Looking for the biaxial strain in the (010) plane that gives WMo3S8 (Pmm2) the wanted mean nearest-neighbour distance

Looking for the biaxial strain in the (010) plane that puts the mean nearest-neighbour distance of WMo3S8 (Pmm2) at 2.3945 Å to within 0.0010 Å, using PBE+D3(BJ) calculations in VASP 6.6.1. The available settings are limited to -1.6, -0.8, 0, +0.8 and +1.6 %, and the answer must be sought among these.

At 0 % the first run comes out at 2.4001 Å. The value so far is too high. Since stretching a crystal usually moves its atoms apart, the next run uses −0.8 %, which gives 2.3950 Å. This falls within the tolerance of the target, and the search ends after two runs.